### On the dependence of the Fermi velocity of NbSe2 (CdI2 type) on biaxial strain in the (0001) plane

The aim is to find, by calculation with PBE+D3(BJ) in the unnamed plane-wave code, the biaxial strain in the (0001) plane for which the Fermi velocity of NbSe2 (CdI2 type) equals 5.3 ×10⁵ m/s within 0.1 ×10⁵ m/s. Calculations are available at -3, -2, -1 and 0 % and at no other settings.

At 0 %, the starting point, the result is 5.1 ×10⁵ m/s. Since the first run sat at a limit of the range and undershot, the remaining candidates all lie on one side. Of these, -2 % comes next, with a result of 5.5 ×10⁵ m/s.

A linear estimate from the last two results puts the target near -1.0 %. The closest setting that can be used is -1 %, where the result is 5.3 ×10⁵ m/s. Here the result agrees with the target of 5.3 ×10⁵ m/s to within the tolerance, and the search closes after three runs.